Picking from mercury-doped crystals the crystal closest to a target substitution energy

We look among 12 mercury-doped crystals for one whose substitution energy is 1.6 eV, to within 0.2 eV. Each candidate is calculated separately with PBEsol in Quantum ESPRESSO.

The table lists the distance to the site's neighbours of every candidate, taken from earlier calculations.

```
candidate	crystal structure	defect	mean distance to neighbours (Å)
Al5Rh4Ir	P4/m	Hg-doped, cell of 30 atoms	2.680
ZnIn2Se4	I-4	Hg-doped, cell of 35 atoms	2.644
Sc3Al2GaN6	Cm	Hg-doped, cell of 24 atoms	2.238
ScGa2InO6	R3	Hg-doped, cell of 40 atoms	2.296
LaAlO3	I4/mcm	Hg-doped, cell of 40 atoms	2.162
Zn2Cd2SeS3	P3m1	Hg-doped, cell of 32 atoms	2.549
Ga2InN3	P3m1	Hg-doped, cell of 24 atoms	2.208
BaCd11	I4_1/amd	Hg-doped, cell of 24 atoms	3.185
Li2TaNbO6	R3	Hg-doped, cell of 40 atoms	2.443
Al3GaO6	R3	Hg-doped, cell of 40 atoms	2.226
LiNbO3	R3c	Hg-doped, cell of 40 atoms	2.442
AlInS3	R32	Hg-doped, cell of 30 atoms	2.862
```

Among mercury-doped crystals, a larger distance to the site's neighbours has mostly gone with a lower substitution energy in earlier results, so the search uses that.

The first run, for Hg-doped ScGa2InO6, gives 4.7 eV.

Too high. So next a crystal with a larger distance to the site's neighbours: Hg-doped ZnIn2Se4, whose distance to the site's neighbours is 2.644 Å. It gives 1.7 eV.

With 1.7 eV, Hg-doped ZnIn2Se4 is within the tolerance. Done after two runs.